Among 9 titanium-doped crystals, a crystal with a substitution energy of -1.211 eV (tolerance 0.090 eV) is sought. Candidates are calculated one after the other with rVV10 using the unnamed plane-wave code. Values of the distance to the site's neighbours are available for all candidates from earlier calculations. They are set out in the following table.

```
candidate      crystal structure                      defect  mean distance to neighbours (Å)
ScVBr6                     P-31m  Ti-doped, cell of 48 atoms                           2.5577
GeBi2Te4                    R-3m  Ti-doped, cell of 28 atoms                           2.9169
Zr2HfTe2Se2S2                 C2  Ti-doped, cell of 27 atoms                           2.6514
InBi3Se6                      Cm  Ti-doped, cell of 30 atoms                           2.6955
NbS3                         P-1  Ti-doped, cell of 32 atoms                           2.5673
Sb2TeSe2                     R3m  Ti-doped, cell of 35 atoms                           2.7759
ZrSnS4                     P-3m1  Ti-doped, cell of 24 atoms                           2.4924
Hf2TaSnS8                   P3m1  Ti-doped, cell of 48 atoms                           2.4812
GeBiSb3Se7                  P3m1  Ti-doped, cell of 48 atoms                           2.6953
```

For titanium-doped crystals, a lower substitution energy has mostly been found together with a larger distance to the site's neighbours in earlier results, and candidates are chosen on this basis.

For Ti-doped ZrSnS4, the first candidate, a substitution energy of 1.040 eV is calculated. The value exceeds the target. Next, Ti-doped InBi3Se6 is chosen for its larger distance to the site's neighbours (2.6955 Å), and -1.210 eV is obtained. The target, -1.211 eV, is met by this crystal, which is therefore the one sought.